The task is to find the biaxial strain in the (001) plane that gives Pb2SeS (P4/nmm) an in-plane stress of 1.971 GPa, to within 0.200 GPa. The runs use r2SCAN in GPAW. Calculations are available only at the following settings: -1.5, -0.75, +0.75 and +1.5 %.

The search begins at +0.75 %, with a result of 1.051 GPa. The value so far is too low. Since more stretching needs more tensile stress, the next run moves to +1.5 %, which gives 1.999 GPa.

Here the result meets the tolerance, and the search ends. The runs, interpolated, give about +1.478 % as the setting for exactly 1.971 GPa.